**Finding the biaxial strain in the (110) plane that gives SrTe (rock salt) a chosen volume per atom**

For SrTe (rock salt), the volume per atom depends on the biaxial strain in the (110) plane. The search seeks a volume per atom of 35.708 Å³, within 0.100 Å³. The calculations use Quantum ESPRESSO 7.5 with PBEsol. The possible settings are -1.2, 0, +1.2 and +2.4 %. Values between them were not calculated.

The first run, at 0 %, gives 36.042 Å³. The last result was too high. In general, stretching a crystal usually gives it more volume. This led to -1.2 % as the next setting, with a result of 35.480 Å³. The results for -1.2 % and 0 % lie on either side of the target of 35.708 Å³. These two settings are neighbours, so no setting between them is available. Neither result is within the tolerance. The nearer one is -1.2 %, at 35.480 Å³. A straight line between them gives about -0.7 %.